Searching crystals that contain cadmium for a given Debye temperature

Among 10 crystals that contain cadmium, one is wanted with a Debye temperature of 228.5 K, give or take 10.0 K. The Debye temperature comes from MACE-MPA-0 calculations in MACE 0.3.16, run for one candidate at a time.

The table below gives the known mean atomic mass for each candidate.

```
candidate          mean atomic mass (u)
CdHg2Se3 (P3m1)                     125
ScInCdSe4 (P222)                     84
Sc3ZnGaCdO8 (R3m)                    36
Mg2Zn2CdO5 (Imm2)                    37
MgCdSeS (Pmm2)                       62
Nb3Cd (Pm-3n)                        98
SrCdO2 (P4/mmm)                      58
Nb2Cd2O7 (Fd-3m)                     48
Mg6ZnCdSe8 (C2/m)                    60
Cd2AgCCl (P4/mmm)                    76
```

As a guide, earlier results show that crystals that contain cadmium with a higher mean atomic mass mostly have a lower Debye temperature.

1. The first crystal calculated is CdHg2Se3. Its Debye temperature is 147.8 K.
2. That is below the target. Next comes ScInCdSe4, with a lower mean atomic mass of 84 u, and it gives 164.8 K.
3. Too low. Moving to a lower mean atomic mass, the next choice is Cd2AgCCl (76 u), which yields 231.9 K.

The result falls within the tolerance, so this crystal is the answer and no more candidates need checking.